Setting the band gap of Sc2ZrPbO6 (Pmn2_1) through the strain along [100] under uniaxial stress

For Sc2ZrPbO6 (Pmn2_1), the aim is to find the strain along [100] under uniaxial stress at which the band gap becomes 3.160 eV, within 0.001 eV. This was done with PBE, using VASP. I should say that runs are possible at 0, +1.5, +3 and +4.5 % and at nothing in between.

The first setting tried was 0 %, and it gave 3.058 eV.

The first run was at one end of the available settings, and its result came out too low. That leaves only the settings on one side, so the next run used +1.5 %, which gives 3.108 eV.

Drawing a straight line through the last two results puts the target at roughly +3.1 %. The closest setting I could use was +3 %, and it gave 3.158 eV.

That step went the right way but not far enough, so the next run was at +4.5 %, further on. It gave 3.160 eV.

That meets the target within the tolerance, so there was no need to go further. In all, the search used four runs.